### Screening crystals that contain gallium for a set value of effective electron mass

We look for a crystal among 14 crystals that contain gallium with an effective electron mass of 0.310 mₑ, to within 0.020 mₑ. Each run covers one candidate, with PBE in CP2K. Earlier calculations give the following minimum direct gap for the candidates:

```
candidate            minimum direct gap (eV)
Al2Ga2Sb3P (P-4m2)                     0.491
YGaInN3 (Imm2)                         0.556
AlGaInN3 (Imm2)                        1.037
La2YGaO6 (R-3)                         4.647
ScAlGa2N4 (P3m1)                       2.330
LuYGa2O6 (I-42m)                       3.719
Ga4Tl4TeSe6S (Amm2)                    0.544
LuGa3O6 (Cm)                           2.107
LiGaS2 (R-3m)                          1.494
AlGa2InSe6 (Cm)                        0.458
SrLi3GaTe4 (P-43m)                     0.493
TaGaC2 (R3m)                           1.588
LiGaS2 (R3m)                           1.592
ScGaAsN (P3m1)                         1.284
```

Among crystals that contain gallium, a larger minimum direct gap has mostly gone with a larger effective electron mass in earlier results, and the choice follows this.

1. The first calculation, for Ga4Tl4TeSe6S, gives 0.353 mₑ.
2. Too high. We move to a smaller minimum direct gap and take AlGa2InSe6 (0.458 eV), which gives 0.173 mₑ.
3. Since the value is too low, we pick SrLi3GaTe4, whose minimum direct gap is larger at 0.493 eV. The result is 0.254 mₑ.

The search has ended without a match. The results so far and the search rule put the wanted minimum direct gap between 0.493 eV and 0.544 eV, but no untried candidate falls in that range. The closest result came from Ga4Tl4TeSe6S, with 0.353 mₑ.